## A search over the strain along [0001] under uniaxial stress for a desired mean nearest-neighbour distance in V2CN (P-3m1)

This section seeks the strain along [0001] under uniaxial stress for which V2CN (P-3m1) attains a mean nearest-neighbour distance of 2.0606 Å, allowing a deviation of 0.0009 Å. The mean nearest-neighbour distance is calculated with CHGNet 0.3.0 using the chgnet package. Runs were possible at -2, -1, 0, +1 and +2 % only, and the discussion below is confined to these settings.

Beginning at 0 %, the first run returns 2.0652 Å. At -2 %, the calculation gives 2.0582 Å. This setting was selected because the preceding value was too high and because stretching a crystal usually moves its atoms apart. A linear estimate based on the last two runs places the target near -1.3 %. The closest setting that can be used is -1 %, and there the result is 2.0625 Å. A linear interpolation between the results for -2 % and -1 % suggests that the target of 2.0606 Å would be reached at approximately -1.4 %. These two settings are neighbours, however, and neither yields a result within the tolerance, so the search ends without a match. The closer of them is -1 %, with 2.0625 Å.